### Finding the share of S replaced by Te that gives ZnS (wurtzite) a target lattice parameter a

Which share of S replaced by Te brings the lattice parameter a of ZnS (wurtzite) to 3.864 Å, within 0.006 Å? Calculations with HSE06 in the unnamed code can answer this. Please keep in mind that only 0, 5.56, 12.5 and 25 % can be computed. Intermediate settings are not accessible.

At 25 %, the calculation gives 3.963 Å. Since the starting point was an extreme setting and the result was too high, the search can only move in one direction. The next candidate is 12.5 %, and it yields 3.898 Å. A straight line through the last two runs reaches the target at about 6.0 %. The nearest available setting is 5.56 %, which gave 3.862 Å. That is close enough to the target of 3.864 Å, and the search concludes after three runs.